Crystals of two elements: looking for a chosen maximum zone-centre phonon frequency without LO shift

The aim is to find, among 12 crystals of two elements, one whose maximum zone-centre phonon frequency without LO shift is 530 cm⁻¹ to within 30 cm⁻¹. Each candidate is calculated in turn with MACE-MPA-0+D3(BJ), using MACE. For every candidate, the mean atomic mass is known in advance. Here they are:

| candidate | mean atomic mass (u) |
|---|---|
| WS2 (P6_3/mmc) | 82.7 |
| GeO2 (rutile) | 34.9 |
| BN (wurtzite) | 12.4 |
| Sb2Se3 (Pnma) | 96.1 |
| InS (R3m) | 73.4 |
| CdSe (zinc blende) | 95.7 |
| InSe (P6_3/mmc) | 96.9 |
| HgO (P3_221) | 108.3 |
| AsCl3 (R-3) | 45.3 |
| Bi3Sb5 (R3m) | 154.5 |
| BAs (zinc blende) | 42.9 |
| Sb2Te3 (R-3m) | 125.3 |

For crystals of two elements, earlier calculations suggest that the mean atomic mass and the maximum zone-centre phonon frequency without LO shift tend to move in opposite directions: a higher mean atomic mass mostly means a lower maximum zone-centre phonon frequency without LO shift. That guides which candidate to try. To start, we calculate Sb2Se3 and get 203 cm⁻¹. That is too low, so a crystal with a lower mean atomic mass is next: AsCl3, whose mean atomic mass is 45.3 u. It gives 390 cm⁻¹. Too low a value calls for a lower mean atomic mass. The candidate GeO2, with 34.9 u, is calculated next and gives 794 cm⁻¹. A straight line through the last two results puts the target at a mean atomic mass of about 41.7 u. Of the candidates left, BAs comes nearest (42.9 u), and it gives 546 cm⁻¹. This is the crystal we were looking for, so the search stops here.